### Selection from crystals of space group Pm by mean nearest-neighbour distance

Using SIESTA with optB88-vdW, the mean nearest-neighbour distance was computed candidate by candidate to find which of 11 crystals of space group Pm comes to 2.688 Å within 0.030 Å. Each candidate's mean atomic mass, known before the search, is shown below.

| candidate | mean atomic mass (u) |
|---|---|
| Sn4Se3S5 | 73 |
| Ni3Pd2PtSi3 | 74 |
| Pb2SeSO6 | 62 |
| MgZn2CdO4 | 41 |
| ZrTiSe6 | 77 |
| Hf2GeN4 | 69 |
| Zn2CdCuO4 | 46 |
| MgCdHg2Te3S | 119 |
| NiPt3Si2Ge2 | 106 |
| Pd3IrSi3Ge | 84 |
| W2Mo2Te7Se | 128 |

Among crystals of space group Pm, a higher mean atomic mass has mostly gone with a larger mean nearest-neighbour distance in earlier results, and the choice of candidates follows this trend.

For Pb2SeSO6, the first candidate, the result is 1.871 Å.

Below target. Next is W2Mo2Te7Se, chosen for its higher mean atomic mass (128 u), with the result 2.745 Å.

Joining the last two results by a straight line gives an estimated mean atomic mass of about 124 u, and MgCdHg2Te3S, with 119 u, is the closest candidate left. Its result is 2.673 Å.

This matches 2.688 Å within the tolerance, and the search ends with this crystal.